Which of these 11 crystals that contain hafnium comes to a minimum direct gap of 6.78 eV, within 0.20 eV? Each is calculated in turn with HSE06 using VASP 6.6.1. Before these calculations, the crystal structures had been relaxed with PBEsol. The mean atomic mass of each candidate is already known and listed below.

```json
[
  {"candidate": "HfPtSi (half-Heusler)", "mean atomic mass (u)": 133.89},
  {"candidate": "HfPdPb (half-Heusler)", "mean atomic mass (u)": 164.04},
  {"candidate": "Y2HfTiO7 (Cm)", "mean atomic mass (u)": 46.92},
  {"candidate": "HfTiPb2O6 (P2_1/c)", "mean atomic mass (u)": 73.68},
  {"candidate": "HfSiC2 (P6_3mc)", "mean atomic mass (u)": 57.65},
  {"candidate": "HfSi3O8 (C222)", "mean atomic mass (u)": 32.56},
  {"candidate": "RbHf2GaO6 (P4/mmm)", "mean atomic mass (u)": 60.82},
  {"candidate": "ZrHfTi2O8 (Pm)", "mean atomic mass (u)": 41.12},
  {"candidate": "CaLiHfNbO6 (F-43m)", "mean atomic mass (u)": 41.44},
  {"candidate": "HfTi3O8 (C222)", "mean atomic mass (u)": 37.51},
  {"candidate": "ZrHf2SnO8 (I-42m)", "mean atomic mass (u)": 57.91}
]
```

Previous work on crystals that contain hafnium shows that their mean atomic masses and minimum direct gaps mostly move in opposite directions, which guides the selection. For HfSiC2, calculated first, the result is 1.82 eV. Since the value falls short of the target, HfSi3O8 follows, with a lower mean atomic mass of 32.56 u. It yields 6.74 eV. The search stops here, since this crystal meets the requirement. It took two runs.